Finding the biaxial strain in the (010) plane that gives ScTaPb2O6 (Amm2) a chosen band gap

We want to find the biaxial strain in the (010) plane at which ScTaPb2O6 (Amm2) has a band gap of 2.870 eV, to within 0.005 eV. The calculations are done with PBEsol in the unnamed plane-wave code. For this question, only the settings 0, +1.2, +2.4 and +3.6 % are open to us in the runs.

At 0 %, the first calculation gives 2.773 eV.
Because the opening run was made at an extreme setting and already gave a value that is too low, the search can only move in one direction. We continue with +2.4 %, which yields 2.842 eV.
From a linear estimate through the two most recent runs, the target should lie at about +3.4 %. The next run is at +3.6 %, the nearest available setting, and gives 2.873 eV.
Since this value is within the tolerance, we stop here, after three runs.

All of the runs discussed so far are gathered below, in the order in which they were made.

| strain (%) | band gap (eV) |
|---|---|
| 0 | 2.773 |
| 2.4 | 2.842 |
| 3.6 | 2.873 |